**Adjusting strain along [0001] under uniaxial stress to reach a target mean nearest-neighbour distance in CoNiSi4 (R-3m)**

We want the strain along [0001] under uniaxial stress at which CoNiSi4 (R-3m) has a mean nearest-neighbour distance of 2.2666 Å, with a tolerance of 0.0010 Å. Each run is an LDA calculation in CP2K. For this question, the set of allowed settings is fixed: -1.5, -0.75, 0, +0.75 and +1.5 %.

Starting at 0 %, the calculation gives 2.2720 Å.
The next run uses −1.5 % and gives 2.2618 Å. This choice follows from two facts: the value so far is too high, and stretching a crystal usually moves its atoms apart.
The linear estimate from the last two runs is about −0.79 %. At −0.75 %, the nearest available setting, the result is 2.2667 Å.
This lies within the tolerance around the target, and the search is complete after three runs.